Data for AgBr (rock salt): mean nearest-neighbour distance against share of Ag replaced by K

The share of Ag replaced by K at which the mean nearest-neighbour distance of AgBr (rock salt) comes to 2.9220 Å, within 0.0200 Å, is sought. Calculations were performed with PET-OMAD-S in UPET. No settings other than 0, 25, 50, 75 and 100 % were considered in the calculations.

The value obtained in the first run, at 50 %, is 3.0174 Å. As the value is too high and a single run gives no direction, a further run at 100 % is required. It gives 3.2745 Å. A linear estimate through the last two results gives about 31 %. The closest available setting, 25 %, is used next and yields 2.9296 Å. The deviation from the target is within the tolerance. The search was therefore closed.